## Looking among crystals that contain antimony for a given band gap

Among 9 crystals that contain antimony, I want the one whose band gap comes to 2.40 eV within 0.10 eV. The band gap is calculated with HSE06 in the unnamed code, candidate by candidate. The structures were relaxed beforehand with PBEsol, not with the method used here. I already have the mean atomic mass for each of them:

```
candidate           mean atomic mass (u)
Al6Sb3As2P (Pm)                     59.0
La2TaSbO8 (Cm)                      59.0
Ga3Sb2As (I-4m2)                    87.9
VNiSbO6 (Cc)                        36.4
Ga3Sb2P (I-4m2)                     80.6
In4SbAsP2 (R3m)                     89.7
InAu12Sb3 (Fmm2)                   177.7
Al2Ga3InSb6 (P31m)                  92.4
InBSbN (R3m)                        65.3
```

I go by a trend from earlier results for crystals that contain antimony: the ones with a higher mean atomic mass mostly have a smaller band gap.

1. Run 1 is Ga3Sb2As, giving 0.70 eV.
2. Too low, so next a crystal with a lower mean atomic mass: VNiSbO6, at 36.4 u. It gives 2.45 eV.

This crystal meets the target of 2.40 eV, and the search is over.